The search is for one of 10 crystals of space group Pmn2_1 that contain oxygen with a minimum direct gap of 1.499 eV, give or take 0.100 eV. Each candidate is calculated in turn with PBE in CP2K. The structures themselves were not relaxed in these calculations. That step had been done earlier with PBEsol. The mean atomic mass of every candidate is already known:

| candidate | mean atomic mass (u) |
|---|---|
| RuSO | 49.71 |
| TiSiO4 | 23.32 |
| TiWO5 | 44.53 |
| Li3VO4 | 16.97 |
| HfTiO4 | 48.39 |
| SiPbO4 | 49.88 |
| WSnO5 | 54.65 |
| SiGeO4 | 27.45 |
| ZrSiO4 | 30.55 |
| MgCdGe2O6 | 37.80 |

Past results for crystals of space group Pmn2_1 that contain oxygen point the way, since a higher mean atomic mass in these crystals has mostly come with a smaller minimum direct gap.

We start with Li3VO4, which comes out at 4.088 eV. The result is above the target, so we turn to a crystal with a higher mean atomic mass, namely HfTiO4 (48.39 u), which gives 3.485 eV. The value lies above the target. A crystal with a higher mean atomic mass should help, so WSnO5 (54.65 u) is next, giving 0.975 eV. On a straight line through the last two results, the target falls at a mean atomic mass of about 53.34 u. So we try SiPbO4, the closest one left at 49.88 u, and get 0.342 eV. With SiPbO4, the value moved away from the target rather than toward it. The mean atomic mass is a guide, not the whole answer, so we carry on. Since the value falls short, we look for a lower mean atomic mass and choose RuSO, with 49.71 u. Its result is 1.423 eV. This crystal fits the target of 1.499 eV, and the search ends here.